The task is to determine the biaxial strain in the (10-10) plane that brings the mean nearest-neighbour distance of Mg2TiSiO6 (R3) to 1.8400 Å within 0.0010 Å. All runs use r2SCAN in VASP. Runs are available only at the following settings: -1.6, -0.8, 0, +0.8 and +1.6 %.

The search starts at +1.6 %, which gives 1.8609 Å. The current value is too high. Since stretching a crystal usually moves its atoms apart, the next run uses 0 %. It gives 1.8545 Å. Correct direction, insufficient step. Next: -0.8 %. Result: 1.8469 Å. Drawing a straight line through the last two points puts the target near -1.53 %. The run at -1.6 %, the closest available setting, gives 1.8396 Å. This is within tolerance of the target, and the search ends.